Screening of crystals of the CsCl type for a target maximum zone-centre phonon frequency without LO shift

Among 8 crystals of the CsCl type, which one reaches a maximum zone-centre phonon frequency without LO shift of 170 cm⁻¹ within 5 cm⁻¹? WC calculations in SIESTA test one candidate at a time. The mean atomic mass of each candidate is already known:

| candidate | mean atomic mass (u) |
|---|---|
| LuAg | 141.42 |
| ZnAu | 131.18 |
| TiAg | 77.87 |
| MnZn | 60.16 |
| MgZr | 57.76 |
| FeCo | 57.39 |
| CoCu | 61.24 |
| AlRu | 64.03 |

For crystals of the CsCl type, earlier results link a higher mean atomic mass to a lower maximum zone-centre phonon frequency without LO shift in most cases. The choice of the next candidate follows this trend.

1. For the first candidate, MgZr, the maximum zone-centre phonon frequency without LO shift comes out as 277 cm⁻¹.
2. The value is too high. With a higher mean atomic mass of 131.18 u, ZnAu is next and gives 182 cm⁻¹.
3. The last two results, joined by a straight line, call for a mean atomic mass near 140.45 u. Among those left, LuAg (141.42 u) is closest. It gives 122 cm⁻¹.

After three runs, no crystal has been found. The results and the guiding rule place the mean atomic mass of the wanted crystal between 131.18 u and 141.42 u. None of the remaining candidates has a mean atomic mass in this interval. The nearest value, 182 cm⁻¹, belongs to ZnAu.